The biaxial strain in the (111) plane is sought at which SiC (zinc blende) has a maximum zone-centre phonon frequency without LO shift of 793.16 cm⁻¹ within 0.80 cm⁻¹. Each run is an r2SCAN calculation in VASP 6.6.1. The choice of setting is restricted to -0.5, 0, +0.5 and +1 %.

The search begins at 0 %, giving 798.08 cm⁻¹.
Since the result is too high and the direction is not yet known, a second run at +1 % follows, giving 792.98 cm⁻¹.
The target 793.16 cm⁻¹ is met within the tolerance, which ends the search after two runs.